We look for a crystal among 12 crystals that contain oxygen whose formation energy is -3.28 eV/atom, to within 0.07 eV/atom. Each candidate is calculated in turn with MACE-MPA-0+D3(BJ), using MACE. The table below gives the volume per atom of the candidates, as obtained in earlier calculations.

```
candidate     structure  volume per atom (Å³)
SnPbO3             Cmcm                 14.30
CsNaSeO4          P-3m1                 17.68
Zn2AlGa2InO8         Cm                 11.13
ZrO2           fluorite                 11.25
SiGe3O8              C2                 14.68
LaSc2GaO6            R3                 12.06
ScInCu2O4          C2/m                 13.41
LaY2AlO6             Cm                 13.69
LiTa2AgO6          Cmmm                 11.96
ZrTiO4             Cmmm                 11.79
LuScO3           I4/mcm                 13.16
ZrTi2GeO8            Cm                 12.14
```

Among crystals that contain oxygen, a larger volume per atom has mostly gone together with a higher formation energy in earlier results. The search uses this as a guide. We start with ZrTi2GeO8, which gives -2.91 eV/atom. The result lies above the target. We therefore move to a smaller volume per atom and calculate ZrO2 (11.25 Å³), which yields -3.53 eV/atom. From a linear estimate through the last two results, the target lies near a volume per atom of 11.61 Å³. The closest remaining candidate is ZrTiO4, at 11.79 Å³, which gives -3.33 eV/atom. Since this is within the tolerance of the target, no further crystals need to be examined.